The question is which of 9 films with (110) faces that contain arsenic has an ionisation energy of 4.970 eV, within 0.040 eV. The ionisation energy was calculated for one candidate at a time, with LDA in CP2K. Earlier calculations provide the band gap for every candidate, as shown in the following table.

\begin{tabular}{lrrr}
\hline
candidate & crystal structure & film & band gap (eV) \\
\hline
ScAsO4(110) & I4\_1/amd & 7.1 Å & 3.290 \\
Ga3AsN2(110) & Cmc2\_1 & 10.3 Å & 1.196 \\
Zn2Ge2As3P(110) & – & 8 Å, P at the surface & 0.454 \\
In2SbAs(110) & I-42d & 6.7 Å & 0.147 \\
ZnGeAs2(110) & – & 8 Å, As at the surface & 0.376 \\
BAs(110) & zinc blende & 22.0 Å & 0.272 \\
InAs(110) & zinc blende & 6.5 Å & 0.308 \\
CdGeAs2(110) & I-42d & 8.4 Å & 0.588 \\
Mn2As2O7(110) & C2/m & 5.2 Å & 1.276 \\
\hline
\end{tabular}

For films with (110) faces that contain arsenic, previous results indicate that the band gap and the ionisation energy tend to rise together: where the band gap is larger, the ionisation energy is mostly higher as well. This informs the order of candidates.

The first candidate is Mn2As2O7(110), with a calculated ionisation energy of 5.871 eV. That is too high, so the next candidate should have a smaller band gap: ZnGeAs2(110), at 0.376 eV. It gave 4.940 eV. With this result, the crystal sought has been found, after two runs.